A search of crystals that contain zinc for a specified band gap

We sought, among 9 crystals that contain zinc, a crystal with a band gap of 0.67 eV to within 0.08 eV. Candidates were calculated one after another with LDA (VWN) using FLEUR MaX-R8.1. Prior to these calculations, the geometries were relaxed with PBE.

The candidates and their previously known mean atomic mass are as follows.

\begin{tabular}{lr}
\hline
candidate & mean atomic mass (u) \\
\hline
ZnAlTlO4 (R3m) & 51.53 \\
Zn2GeSbP (P4mm) & 71.22 \\
LaZnSbSe (P4/nmm) & 101.26 \\
Sc2ZnO4 (R3m) & 31.33 \\
MgZnO2 (Cmmm) & 30.42 \\
YZnTlC2 (P-4m2) & 76.54 \\
BaZn2B2 (I4/mmm) & 57.94 \\
ZnCdSeS (Pmm2) & 72.21 \\
MgZnRh4O8 (F-43m) & 44.95 \\
\hline
\end{tabular}

Earlier results establish a tendency within crystals that contain zinc: those with a higher mean atomic mass mostly have a smaller band gap. The candidates were chosen with this in mind.

1. The calculation for BaZn2B2, taken first, gives 0.00 eV.
2. To raise the result, we selected a crystal with a lower mean atomic mass: MgZnRh4O8, at 44.95 u. Its calculation yields 0.67 eV.

With the tolerance met, this crystal is identified as the one sought.